This section determines the biaxial strain in the (0001) plane that gives CdZnS2 (R3m) a mean nearest-neighbour distance of 2.3660 Å, within 0.0010 Å, from Stillinger-Weber calculations in LAMMPS. The available settings are limited to -3, -2, -1 and 0 %.

The first run, at 0 %, gives 2.3857 Å. So far the result is too high. From physics, stretching a crystal usually moves its atoms apart. This points to -2 %, and the run gives 2.3725 Å. From a straight line through the two most recent runs, the target lies at roughly -3.0 %. At -3 %, the closest available setting, we find 2.3666 Å. The result meets the target of 2.3660 Å within the tolerance, so the search stops after three runs.